This part of the data set records a search for the pressure that brings the density of BaHgF4 (R-3m) to 6.437 g/cm³, to within 0.030 g/cm³, using calculations with PET-OMat-S in UPET 0.3.1. Because runs are possible only at 0, 2, 4 and 8 GPa, any setting outside this list lies beyond what the data set can address.

A first calculation at 2 GPa returns 6.620 g/cm³.

The value so far was too high, and since pressure raises the density, the search moved to 0 GPa, which gave 6.437 g/cm³. This meets the target of 6.437 g/cm³ within the tolerance, and the search stopped after two runs in total.